The aim is to find, among 14 crystals that contain phosphorus, one with a minimum direct gap of 1.91 eV, within 0.06 eV. Candidates are calculated one by one with r2SCAN+D4 in the unnamed code.

Known values of the formation energy, from earlier calculations:

\begin{tabular}{lrr}
\hline
candidate & structure & formation energy (eV/atom) \\
\hline
GaIn3P4 & Pmm2 & -0.388 \\
In7As6P & R3m & -0.368 \\
B2PN & P-6m2 & 0.123 \\
Al5Ga3As4P4 & Cm & -0.343 \\
Al2GaAs2P & P3m1 & -0.590 \\
Al2InAsP2 & Cm & -0.579 \\
GaAlP2 & Pmn2\_1 & -0.627 \\
AlGa2AsP2 & P3m1 & -0.560 \\
In5As2P3 & R3m & -0.366 \\
GaAlP2 & P3m1 & -0.620 \\
BP & zinc blende & -0.505 \\
GaIn2P3 & P3m1 & -0.382 \\
Al4AsP3 & Amm2 & -0.699 \\
Ga2AsP & R3m & -0.477 \\
\hline
\end{tabular}

For crystals that contain phosphorus, earlier results link a higher formation energy to a smaller minimum direct gap in most cases, which helps pick the next candidate. B2PN comes first. Its minimum direct gap is 0.56 eV. That is too low, so the next candidate has a lower formation energy: Al5Ga3As4P4, at -0.343 eV/atom. It gives 0.70 eV. Since the value is too low, GaAlP2 (Pmn2_1) is tried next for its lower formation energy of -0.627 eV/atom. It gives 1.87 eV. This is the crystal that was looked for, so the search ends.